The following question is considered: at which strain along [11-20] under uniaxial stress is a density of 8.027 g/cm³ obtained for NbN (WC type), within 0.009 g/cm³? It is answered by calculations with PBE in CP2K. The settings open to calculation are restricted to -2, -1, 0, +1 and +2 %.

A first calculation is made at 0 %, giving 8.111 g/cm³. Because the current result is too high and stretching a crystal usually lowers its density, the search proceeds to +2 %. The value found there is 8.022 g/cm³. Since this falls within the tolerance, the search is complete, two runs having been made.